Searching crystals of space group Pm-3m for a target Debye temperature

Which of 11 crystals of space group Pm-3m reaches a Debye temperature of 247.6 K, within 20.0 K? We answer by computing candidates in turn with PBE in VASP.

The following table lists the mean nearest-neighbour distance of every candidate from earlier calculations.

\begin{tabular}{lr}
\hline
candidate & mean nearest-neighbour distance (Å) \\
\hline
Ga3InN4 & 2.21 \\
AlIn3N4 & 2.29 \\
Ba4Se3O & 3.24 \\
Na4ICl3 & 2.98 \\
Pb4Te3S & 3.22 \\
Nb4C3N & 2.23 \\
Ca3GeN & 2.61 \\
V4CN3 & 2.06 \\
Na4BrF3 & 2.60 \\
Cd4Se3S & 2.84 \\
Ba4TeSe3 & 3.39 \\
\hline
\end{tabular}

Previous results on crystals of space group Pm-3m indicate that the Debye temperature is mostly lower where the mean nearest-neighbour distance is larger. The search relies on this trend. Our first candidate, Na4BrF3, yields 339.2 K. Since the value is above the target, we try Cd4Se3S, with a larger mean nearest-neighbour distance of 2.84 Å. This gives 248.4 K. The target, 247.6 K, is thus met by this crystal. In total the search took two runs.